Biaxial strain in the (001) plane needed for the target mean nearest-neighbour distance of KNbF6 (P4_2/mcm)

At which biaxial strain in the (001) plane does the mean nearest-neighbour distance of KNbF6 (P4_2/mcm) come to 2.017 Å, within 0.001 Å? We answer this with PBE calculations in Quantum ESPRESSO 7.5. Only the settings -1, 0, +1 and +2 % are available for runs.

The first result, at 0 %, is 2.014 Å. It is known that stretching a crystal usually moves its atoms apart. With the value too low, the next setting is +2 %, and it gives 2.021 Å.

A straight line through the last two results meets the target at about +0.9 %, so we run at the nearest available setting, +1 %, and get 2.017 Å. That lies within tolerance of the target of 2.017 Å. The search ends after three runs.